Transverse speed of sound as a selection criterion for crystals of three elements

This section describes a search among 13 crystals of three elements for one whose transverse speed of sound equals 3.51 km/s, within 0.20 km/s. Each candidate is calculated individually with PET-MAD-S 1.6 in UPET.

Earlier calculations provide the mean nearest-neighbour distance for every candidate, as summarised in the following table.

```
candidate	structure	mean nearest-neighbour distance (Å)
GeSn4Te5	R-3m	3.1368
In4AsN3	P-43m	2.2554
Ga2In3As5	Imm2	2.5169
Sc3AlN4	I4/mmm	2.1327
YSc5N6	C2/m	2.2143
Al4Sb3As	Amm2	2.5807
MoSiC2	R3m	1.9220
LuB2C2	P4/mbm	1.7338
HfWO4	Pc	2.0328
HfTaC2	C2/m	2.2520
Hg4Te3S	P-4m2	2.7561
Sn4TeSe3	Pm-3m	3.0648
Rb3NaH4	C2	2.7187
```

Among crystals of three elements, a larger mean nearest-neighbour distance has mostly been found together with a lower transverse speed of sound in earlier results, and the search is directed accordingly.

Starting with Hg4Te3S, the result obtained is 1.22 km/s. This is too low, so a crystal with a smaller mean nearest-neighbour distance is chosen next: Sc3AlN4, with a mean nearest-neighbour distance of 2.1327 Å. It gives 6.32 km/s. A straight line through the last two results places the target at a mean nearest-neighbour distance of about 2.4762 Å. Of the remaining candidates, Ga2In3As5 comes closest, at 2.5169 Å, and gives 2.37 km/s. A linear estimate from the two most recent results puts the target near a mean nearest-neighbour distance of 2.4060 Å. The nearest remaining candidate is In4AsN3 (2.2554 Å), which yields 2.52 km/s. The value lies below the target. The search therefore moves to YSc5N6, whose mean nearest-neighbour distance of 2.2143 Å is smaller, and obtains 5.78 km/s. As the result is too high, a candidate with a larger mean nearest-neighbour distance is taken next. For HfTaC2 (2.2520 Å), the calculation gives 3.39 km/s. The value agrees with the target of 3.51 km/s within the tolerance, so this crystal is the one being looked for.